At what pressure does the transverse speed of sound of NbC (rock salt) come to 5.249 km/s, within 0.004 km/s? Calculations with PBEsol in Quantum ESPRESSO answer this. Values exist only at 0, 2.5, 5 and 7.5 GPa, with no intermediate settings.

The search starts at 0 GPa, with 5.193 km/s. The next run uses 2.5 GPa and gives 5.223 km/s. It lies on the only remaining side, because the first run, at an extreme setting, was too low. A linear estimate places the target at about 4.7 GPa. The run at the nearest setting, 5 GPa, yields 5.251 km/s. The target of 5.249 km/s is thus met within the tolerance.

The following table lists all runs in chronological order.

```
pressure (GPa),transverse speed of sound (km/s)
0,5.193
2.5,5.223
5,5.251
```